# Finding the pressure that gives GeSnTe2 (Pmn2_1) a chosen mean nearest-neighbour distance

At which pressure does the mean nearest-neighbour distance of GeSnTe2 (Pmn2_1) reach 2.910 Å, to within 0.001 Å? We answer this with rev-vdW-DF2 calculations in CP2K. The set of possible settings is limited to 0, 1, 2, 3 and 4 GPa.

We start at 0 GPa and obtain 2.912 Å. So far the result is too high, and pressure usually brings the atoms closer together. That points to 1 GPa as the next setting. It gives 2.906 Å. The target of 2.910 Å lies between the results for 0 GPa and 1 GPa, which are neighbours among the available settings. Neither is within the tolerance, so the search ends without a match. 0 GPa comes closest, at 2.912 Å, and linear interpolation puts the target near 0.3 GPa.